This section searches 11 crystals that contain aluminium for a volume per atom of 23.91 Å³, with a tolerance of 0.50 Å³. The volume per atom of each candidate is computed in turn with SIESTA 5.4.2 at the WC level.

The table lists the mean atomic mass of the candidates, which is already available.

\begin{tabular}{lr}
\hline
candidate & mean atomic mass (u) \\
\hline
AlAs (rock salt) & 51 \\
Al6SbAs4P (Cm) & 51 \\
NaAlGe (P4/nmm) & 41 \\
Al2Ga3InSb6 (P3m1) & 92 \\
AlInP2 (Pmn2\_1) & 51 \\
AlCu3 (Fm-3m) & 54 \\
AlIn3P3N (P3m1) & 60 \\
LaLuAl2O6 (Imm2) & 46 \\
AlSn (NiAs type) & 73 \\
Al6AsP5 (C222) & 33 \\
TiAl4CoNi2 (Pm) & 42 \\
\hline
\end{tabular}

Among crystals that contain aluminium, a higher mean atomic mass has mostly gone together with a larger volume per atom in earlier results, and the choice was made accordingly.

The search begins with AlAs, which gives 18.49 Å³. The value is under the target. Next is AlSn, whose mean atomic mass is higher, at 73 u. The result is 23.62 Å³. The search ends here, as this crystal fits the target. In total, two runs were made.